Searching crystals that contain lanthanum for a crystal with the wanted density

Which of 10 crystals that contain lanthanum has a density of 6.2 g/cm³, to within 0.2 g/cm³? I answer it with PET-OMat-S in UPET 0.3.1, one candidate after another. Here is the known mean atomic mass of every candidate.

| candidate | structure | mean atomic mass (u) |
|---|---|---|
| LaAl2As2 | P-3m1 | 68.5 |
| LaBC | I4mm | 53.9 |
| KLaMg2O4 | P4/mmm | 36.3 |
| LaOs3Si2 | P6/mmm | 127.6 |
| LaGaNi2Si | I4mm | 70.8 |
| LaGa5Ir | P4/mmm | 97.1 |
| CsLaTi2Se6 | P-6m2 | 84.1 |
| LaH2F | P6/mmm | 40.0 |
| LaNi3Cu2 | P6/mmm | 73.7 |
| LaZnCo3Ni | P-6m2 | 73.3 |

Earlier results for crystals that contain lanthanum show that those with a higher mean atomic mass mostly have a higher density, and I use that to guide the choice.

For KLaMg2O4, the first candidate, the density comes out at 4.0 g/cm³. The result falls short, so a crystal with a higher mean atomic mass comes next. For LaBC (53.9 u) I get 4.8 g/cm³. A straight line through the last two results puts the target at a mean atomic mass of about 84.7 u. Of the crystals left, CsLaTi2Se6 comes nearest (84.1 u), and it gives 5.5 g/cm³. Too low, so I move to a higher mean atomic mass. LaGa5Ir has 97.1 u and comes out at 8.1 g/cm³. After four runs, the search ends without a match. The results so far and the rule behind the search point to a crystal with a mean atomic mass between 84.1 u and 97.1 u, but none of the untried candidates lies in that range. The closest value comes from CsLaTi2Se6, at 5.5 g/cm³.